At which thickness of a film with (100) faces does the surface energy of ZrNiSi2 (Pmn2_1) reach 1.71 J/m², within 0.01 J/m²? We answer this with PBEsol calculations in VASP 6.6.1. The settings available for the runs are 3.8, 5.8, 7.7 and 9.6 Å, and no others.

At 7.7 Å, the first result is 1.59 J/m². Too low so far. To learn which way to move, we add a run at 9.6 Å, which gives 1.58 J/m².

The last step went the wrong way, so the next run is on the other side, at 3.8 Å. It gives 1.71 J/m². That is within the tolerance, and the search ends after three runs.